r2SCAN+rVV10 calculations in VASP, one candidate at a time, seek an ionisation energy of 5.75 eV (within 0.03 eV) among 15 sheets that contain tellurium. The crystal structures were relaxed beforehand with PBE+D3(BJ).

For each candidate, the band gap from earlier calculations is as follows.

| candidate | form | band gap (eV) |
|---|---|---|
| BiSb3Te5Se | 2 layers | 0.496 |
| Bi2Te2S | single layer | 1.246 |
| Bi3SbTe6 | single layer | 1.193 |
| Bi2Sb2Te5Se | single layer | 0.950 |
| InTe | single layer | 1.986 |
| CrGeTe3 | 2 layers | 0.520 |
| In2TeSe | 2 layers | 1.165 |
| MnBi2Te2Se2 | 2 layers | 1.122 |
| BiSb3Te2Se4 | 2 layers | 0.681 |
| Bi2Te3 | 2 layers | 0.757 |
| W2TeSe3 | 2 layers | 1.135 |
| Bi2TeSe2 | 2 layers | 0.973 |
| Hf3TeS5 | single layer | 0.171 |
| Sb2TeSe2 | single layer | 1.081 |
| Bi5SbTe8Se | single layer | 1.053 |

For sheets that contain tellurium, earlier results link a larger band gap mostly to a higher ionisation energy. The search uses this to choose candidates.

The first candidate is Bi5SbTe8Se, with an ionisation energy of 5.41 eV. Since the value is too low, the search moves to a larger band gap: Bi2Te2S (1.246 eV), giving 5.63 eV. This is too low, so a crystal with a larger band gap comes next: InTe, with 1.986 eV. It gives 5.74 eV. This crystal meets the target 5.75 eV within the tolerance and ends the search after three runs.